Finding the biaxial strain in the (001) plane at which NaHO (P2_1/m) reaches a target in-plane stress

Finding the biaxial strain in the (001) plane at which the in-plane stress of NaHO (P2_1/m) is -1.093 GPa, within 0.200 GPa, took several PBEsol calculations in VASP, which I describe below. Bear in mind that the calculations can be set up at -2, -1, +1 and +2 % and at no other settings.

At -2 %, the first calculation came out at -2.424 GPa.

Since the value was too low and more stretching needs more tensile stress, the sensible next step was +1 %. It gave 1.004 GPa.

Drawing a straight line through the last two results puts the target at roughly -0.8 %. The closest setting I could use was -1 %, and there the result was -1.141 GPa.

Since this lies within the tolerance, the search was complete after three runs.